Calculations with PBE in Quantum ESPRESSO are used to identify the biaxial strain in the (001) plane that brings the density of HfSiO4 (Cmmm) to 7.19 g/cm³, within 0.02 g/cm³. Results can be obtained at -1.2, 0, +1.2 and +2.4 %, and at no other settings.

The first run, at -1.2 %, gives 7.30 g/cm³.

The result so far is too high. The relation that stretching a crystal usually lowers its density determines the side on which the search continues, and the calculation at +1.2 % yields 7.07 g/cm³.

A straight line through the last two runs reaches the target at about -0.1 %. The nearest available setting is 0 %, which gives 7.19 g/cm³.

This agrees with the target within the tolerance, so no further calculation is required.